Goal: an electron affinity of 2.84 eV (tolerance 0.03 eV) among 10 films with (11-20) faces that contain selenium. Method: HSE06 in VASP 6.6.1, one candidate per run. The crystal structures were relaxed beforehand with r2SCAN. I start from the band gap of the candidates, which earlier calculations have already determined. The values are listed below.

| candidate | crystal structure | film | band gap (eV) |
|---|---|---|---|
| ZnHgSeS(11-20) | R3m | 8.1 Å | 2.092 |
| Sn2Pb3Se4S(11-20) | R3m | 8.5 Å | 1.478 |
| Sn3TeSeS(11-20) | P3m1 | 8.5 Å | 1.260 |
| BeCdHgSe3(11-20) | P3m1 | 4.1 Å | 2.908 |
| ZnHgTeSe(11-20) | P3m1 | 4.3 Å | 2.882 |
| Sn3Te2Se(11-20) | P-3m1 | 4.4 Å | 1.511 |
| GeSn4Te4Se(11-20) | R3m | 8.7 Å | 1.061 |
| In4CdP4Se(11-20) | R3m | 4.2 Å | 2.507 |
| Zn2TeSe(11-20) | R3m | 4.1 Å | 3.343 |
| InAgSe2(11-20) | R-3m | 3.9 Å | 3.301 |

Among films with (11-20) faces that contain selenium, earlier results indicate that a larger band gap usually comes with a smaller electron affinity. This tells me which candidate to try.

I started with ZnHgTeSe(11-20) and obtained 3.23 eV. The result is above the target. Next came Zn2TeSe(11-20), with a larger band gap of 3.343 eV, which gave 2.82 eV. This crystal is the one I was looking for.